## Tuning the change in volume per atom of In4Ni7Au (P-6m2) through the pressure

The task was to set the pressure so that In4Ni7Au (P-6m2) had a change in volume per atom of −3.0 %, within 0.3 %. Calculations with MACE-MPA-0 in MACE 0.3.16 answered it. We could run the calculations at 4, 8, 12 and 16 GPa and at no other settings.

The search began at 16 GPa, which gave −9.5 %. The first run sat at the edge of the available settings, and its value came out too low. That left one side to search. 8 GPa came next and gave −5.4 %. We drew a straight line through the last two results. It hit the target near 3.3 GPa. We ran the closest setting, 4 GPa, and got −2.9 %. That met the tolerance. The search was over after three runs.